To find which of 13 crystals that contain indium reaches a mean nearest-neighbour distance of 2.4272 Å (within 0.0200 Å), candidates were run one by one with PBEsol in VASP 6.6.1. Already available for all candidates is the mean atomic mass, shown below.

```
candidate           mean atomic mass (u)
LaInN2 (P4/mmm)                       70
In3CuSn (Cm)                         105
Al2GaInP4 (Amm2)                      45
Al2GaInSbAs3 (Pm)                     73
Ga3In3AsP5 (P3m1)                     65
ScTaIn2 (Cmmm)                       114
GaInBAs3 (Imm2)                       70
In2CdSnAs4 (I-42m)                    95
AlIn3As4 (R3m)                        84
Ta3In (P4/mmm)                       164
In3Au12Sb (Fmm2)                     177
Al2GaIn3N6 (P3m1)                     46
InPd2Sb (P4/mmm)                     112
```

Guided by earlier results for crystals that contain indium, where a higher mean atomic mass mostly came with a larger mean nearest-neighbour distance, the search picks candidates accordingly.

First up is LaInN2, at 2.4634 Å.

With the result too high, the search moves to Ga3In3AsP5, whose mean atomic mass is 65 u, a lower value. It yields 2.4183 Å.

This is the crystal the search was looking for, so it ends here.